Biaxial strain in the (0001) plane required for a given mean nearest-neighbour distance in TiS2 (P-3m1)

The biaxial strain in the (0001) plane giving a mean nearest-neighbour distance of 2.4040 Å ± 0.0010 Å for TiS2 (P-3m1) is sought. Runs are made with LDA in CP2K 2026.2. Only the settings 0, +1, +2 and +3 % are available for calculation.

Starting at +1 %, a value of 2.3891 Å is found. Because stretching a crystal usually moves its atoms apart, and the value obtained so far is too low, the search was moved to +3 %. This run gave 2.4044 Å. This meets the target of 2.4040 Å within the tolerance. No further runs were made.